Hf2SN2 (P6_3/mmc): biaxial strain in the (0001) plane needed for a given density

Looking for the biaxial strain in the (0001) plane that gives Hf2SN2 (P6_3/mmc) a density of 10.3 g/cm³ (within 0.1 g/cm³). Using PET-OMat-S in UPET. We can compute at -4.5, -3, -1.5 and 0 % and at no other settings.

First calculation at 0 % gives 9.7 g/cm³.

So far the value is too low. We know that stretching a crystal usually lowers its density. That points to -1.5 %, which gives 9.9 g/cm³.

By a straight line through the last two points, the target lies at about -4.5 %. The run at -4.5 %, the closest setting available, gives 10.3 g/cm³.

That is within the tolerance. We stop here.